### Adjusting the share of Cd replaced by Zn to obtain a chosen volume per atom for CdTe (zinc blende)

The question addressed by these PBEsol calculations in VASP is at which share of Cd replaced by Zn the volume per atom of CdTe (zinc blende) equals 34.3 Å³, within a tolerance of 0.3 Å³. Only the settings 0, 25, 50, 75 and 100 % were available for the runs.

The search begins at 100 %, with a result of 27.9 Å³. The opening run sat at one end of the available settings, and the value it produced was too low. The remaining candidates all lie on one side, so 75 % comes next. Its result is 29.4 Å³. Moving on in the same direction, the next run at 50 % yields 31.0 Å³, as the previous step was not large enough. The last step went in the right direction but not far enough, so the next run is at 25 %, further on. It gives 32.5 Å³. Since the change was in the right direction but too small, the next calculation goes further, to 0 %, and gives 34.2 Å³. The value is close enough to the target, and the search ends after five runs.

Each run mentioned above appears in the table that follows, in the order in which it was performed.

| share replaced (%) | volume per atom (Å³) |
|---|---|
| 100 | 27.9 |
| 75 | 29.4 |
| 50 | 31.0 |
| 25 | 32.5 |
| 0 | 34.2 |